Finding the pressure at which Li2O (antifluorite) reaches a target minimum direct gap

Using GLLB-SC in GPAW, we search for the pressure at which the minimum direct gap of Li2O (antifluorite) equals 9.46 eV within 0.04 eV. The atomic positions and cell shapes were relaxed with PBEsol first. Keep in mind that runs exist for 0, 3, 6 and 9 GPa only.

The calculation at 0 GPa comes out at 9.19 eV. Our first run sat at the end of the range of settings, and its value came out too low. Only settings on one side remain, so we try 6 GPa next, which gives 9.71 eV. Fitting a straight line through the last two runs gives about 3.1 GPa for the target. The next run is therefore at 3 GPa, the nearest available setting, and gives 9.48 eV. The result is within the tolerance, and the search is finished after three runs.

To keep track, every run mentioned above is listed here in the order in which it was made.

<table>
<tr><th>pressure (GPa)</th><th>minimum direct gap (eV)</th></tr>
<tr><td>0</td><td>9.19</td></tr>
<tr><td>6</td><td>9.71</td></tr>
<tr><td>3</td><td>9.48</td></tr>
</table>